Screening crystals that contain gallium by minimum direct gap

Among 9 crystals that contain gallium, we seek one with a minimum direct gap of 1.25 eV, allowing a deviation of 0.07 eV. Each candidate is calculated separately with LDA, using GPAW.

Values of the mean nearest-neighbour distance for all candidates, taken from earlier calculations, appear in the following table.

| candidate | structure | mean nearest-neighbour distance (Å) |
|---|---|---|
| ScAlGaN3 | Imm2 | 2.060 |
| Al3Ga3AsP5 | P3m1 | 2.363 |
| Ga4SbAs2P | P-42m | 2.430 |
| Ga3As2P | P6_3mc | 2.395 |
| GaInSe2 | P3m1 | 2.531 |
| GaInO3 | R3c | 1.982 |
| GaN | zinc blende | 1.956 |
| AlGa2As2P | I-4m2 | 2.401 |
| GaB2As2P | P3m1 | 2.060 |

The choice of candidates followed a trend seen in earlier results for crystals that contain gallium, where a larger mean nearest-neighbour distance mostly comes with a smaller minimum direct gap.

The search starts with Ga4SbAs2P, whose minimum direct gap comes out at 0.17 eV. Being below the target, this calls for a smaller mean nearest-neighbour distance. The next candidate is therefore ScAlGaN3, whose mean nearest-neighbour distance of 2.060 Å leads to 2.06 eV. Being above the target, this calls for a larger mean nearest-neighbour distance. The next candidate is therefore Al3Ga3AsP5, whose mean nearest-neighbour distance of 2.363 Å leads to 1.38 eV. A straight line through the last two results puts the target at a mean nearest-neighbour distance of about 2.421 Å. Of the candidates left, AlGa2As2P comes closest, with 2.401 Å, and gives 1.29 eV. That result matches the target of 1.25 eV, so this crystal is the one that was sought.